The biaxial strain in the (010) plane is sought at which the density of SiGeP2 (Cm) comes to 3.882 g/cm³ (tolerance 0.010 g/cm³). Method: PBEsol in VASP. Runs are possible only at 0, +1.5, +3 and +4.5 %.

At +4.5 %: 3.781 g/cm³.

Stretching a crystal usually lowers its density. With the value too low, the search moves to +3 %, which gives 3.880 g/cm³. This matches 3.882 g/cm³ within the tolerance. The search ends after two runs.